The task is to find, among 10 crystals of space group P2_1/m, one whose maximum zone-centre phonon frequency without LO shift equals 407 cm⁻¹ within 10 cm⁻¹. Each candidate is calculated in turn with UPET 0.3.1 at the PET-OMat-S level. For each candidate, the mean atomic mass is available in advance, as shown below.

```json
[
  {"candidate": "Pd2SiGe", "mean atomic mass (u)": 78.39},
  {"candidate": "CdSn2Te2Se", "mean atomic mass (u)": 114.00},
  {"candidate": "Ni2SiGe", "mean atomic mass (u)": 54.53},
  {"candidate": "NaGeI3", "mean atomic mass (u)": 95.26},
  {"candidate": "Ni3PdSi4", "mean atomic mass (u)": 49.35},
  {"candidate": "AlBiS3", "mean atomic mass (u)": 66.43},
  {"candidate": "HfTiCo2Si2", "mean atomic mass (u)": 66.73},
  {"candidate": "TiCo2MoSi2", "mean atomic mass (u)": 52.98},
  {"candidate": "Pt2SiGe", "mean atomic mass (u)": 122.72},
  {"candidate": "Co2NiPd", "mean atomic mass (u)": 70.74}
]
```

Earlier results for crystals of space group P2_1/m show that a higher mean atomic mass mostly goes with a lower maximum zone-centre phonon frequency without LO shift. This is used to guide the choice of candidates. For NaGeI3, the first candidate, a maximum zone-centre phonon frequency without LO shift of 170 cm⁻¹ is calculated. Too low a value calls for a lower mean atomic mass, and Ni3PdSi4, with 49.35 u, is calculated next, yielding 415 cm⁻¹. The search is ended here, since this crystal is the one sought. It was found after two runs.